At which strain along [001] under uniaxial stress does the uniaxial stress of Si7Ge (Pm) reach 1.942 GPa, within 0.400 GPa? This is answered by calculations with PBEsol in GPAW 26.7.0. Calculations are available only at the following settings: -2.4, -1.2, +1.2 and +2.4 %.

Starting at +2.4 %, the result is 3.791 GPa. The value so far is too high. Since more stretching needs more tensile stress, the next run moves to +1.2 %, which gives 1.914 GPa. The result lies close enough to the target of 1.942 GPa, and the search stops after two runs.